# The pressure that gives Ge2TeSe (P4/mmm) a chosen lattice parameter c

This entry finds the pressure at which the lattice parameter c of Ge2TeSe (P4/mmm) reaches 5.809 Å, within 0.003 Å. Calculations with r2SCAN in VASP supply each value. Only the settings 0, 0.5, 1, 1.5 and 2 GPa are available for this search.

The initial setting is 2 GPa, and the result is 5.744 Å.

The current value is too low. It is known that pressure usually shortens the lattice parameters. This points the search to 1 GPa, and the run there gives 5.774 Å.

A linear estimate from the last two runs puts the target near −0.17 GPa. The run at 0 GPa, the closest setting available, gives 5.807 Å.

This result is close enough to 5.809 Å, and the search ends after three runs.